The goal is a density of 10.804 g/cm³ for Ni3PdSi4 (Pm), within 0.300 g/cm³. We look for the share of Ni replaced by Ir that gives it. The runs use r2SCAN in the unnamed plane-wave code. The catch is that runs exist for 0, 16.7, 50, 83.3 and 100 % and for nothing in between.

First try: 100 %. That gives 11.484 g/cm³.

With the extreme setting yielding an excessive value in the first run, the remaining candidates all lie on a single side. The subsequent calculation at 83.3 % returns 10.726 g/cm³.

That is close enough to the target. The search took two runs.

If we interpolate between the runs, we get about 85.0 % for exactly 10.804 g/cm³.